Goal: find one of 11 films with (111) faces with a surface energy of 1.784 J/m², within 0.070 J/m². Candidates are calculated one by one with PBEsol in VASP 6.6.1.

The following table gives the known mean nearest-neighbour distance of the candidates. All values are from earlier calculations.

```
candidate     crystal structure    film  mean nearest-neighbour distance (Å)
Ni3Sn(111)           Cu3Au type   6.4 Å                               2.5247
VPt3(111)            Cu3Au type   4.5 Å                               2.5243
CoSi2(111)             fluorite   9.2 Å                               2.2884
MnNi3(111)           Cu3Au type   6.1 Å                               2.4507
SrF2(111)              fluorite   6.6 Å                               2.4661
Cs2SnI6(111)              Fm-3m   6.7 Å                               3.0946
Rh2P(111)          antifluorite  19.0 Å                               2.3652
Al3Ag(111)           Cu3Au type   9.3 Å                               2.8235
Zr(111)                     fcc  12.9 Å                               3.0711
LaSn3(111)           Cu3Au type   5.5 Å                               3.1985
K2S(111)           antifluorite   8.5 Å                               3.1747
```

For films with (111) faces, earlier results link the two properties. Those with a larger mean nearest-neighbour distance mostly have a lower surface energy. The next candidate is chosen on this basis.

We start with Al3Ag(111). It gives 0.730 J/m². The result is below the target. Next is Rh2P(111), whose mean nearest-neighbour distance is smaller, at 2.3652 Å. It gives 1.824 J/m². The search is complete. This is the crystal it was looking for.